Searching crystals of space group Imm2 for a given lattice parameter a

Among 8 crystals of space group Imm2, the search looks for one with a lattice parameter a of 3.89 Å (within 0.01 Å). Each candidate is calculated separately with PBE+D3 in GPAW.

For every candidate, the mean atomic mass is already known. It is given in the following table.

\begin{tabular}{lr}
\hline
candidate & mean atomic mass (u) \\
\hline
AlIn2SbAs2 & 88.04 \\
Ga3Sb2P & 80.61 \\
Al2GaAsP2 & 43.43 \\
Ga3As2P & 65.00 \\
Al2GaP3 & 36.10 \\
Ga3Sb2As & 87.94 \\
Al2GaAs3 & 58.08 \\
AlGa4P5 & 46.07 \\
\hline
\end{tabular}

Within crystals of space group Imm2, previous results show a link between the two properties: a higher mean atomic mass mostly means a larger lattice parameter a. The next candidate is chosen with this in mind.

The search starts with Ga3As2P, whose lattice parameter a turns out to be 4.00 Å. Too high, so the next choice is AlGa4P5, whose mean atomic mass is lower (46.07 u). The result is 3.90 Å. With this result the search is complete. It took two runs in total.